For NaAuTe4 (P2/c), we look for the pressure that brings the lattice parameter c to 9.9217 Å, allowing a deviation of 0.0200 Å, and we do so by running r2SCAN calculations in VASP. In answering this, we are restricted to the settings at which a run can be made, namely 0, 2, 4 and 8 GPa.

Starting at 4 GPa, we obtain 10.0262 Å.

To correct a value that is too high, we use the fact that pressure usually shortens the lattice parameters. It points to 8 GPa as the next setting, for which we find 9.9195 Å.

That falls within the tolerance, so no further runs are needed, and the search is complete after two runs.

Between the runs, interpolation puts the point of exactly 9.9217 Å near 7.92 GPa.